Using SevenNet-0 in SevenNet, we calculate the Debye temperature of 10 crystals that contain niobium one by one until one comes within 10 K of 482 K.

The table below lists the volume per atom for each candidate, as found in earlier calculations.

```
candidate            volume per atom (Å³)
TaNbN (P3m1)                        13.74
Nb6GaPb (Pm-3)                      18.46
Sr2TiNbO6 (P4/mmm)                  13.00
Nb2WCN2 (P3m1)                      11.12
Ba2NbO4 (I4/mmm)                    16.77
Ba3Zr2NbO9 (P4/mmm)                 15.09
ZrNbCrN3 (I4mm)                     10.73
Nb4S5O5 (P-1)                       22.90
Ba2NbInO6 (Amm2)                    15.28
BaSrHfNbO6 (Pmmm)                   14.26
```

To choose among the candidates, we lean on earlier results for crystals that contain niobium. In those, a larger volume per atom mostly came with a lower Debye temperature.

Our first calculation is for Sr2TiNbO6. The result is 548 K. The result is above the target, so we move to a larger volume per atom and try Ba3Zr2NbO9, at 15.09 Å³. It gives 486 K. This is close enough to the target of 482 K, so the search ends with this crystal after two runs.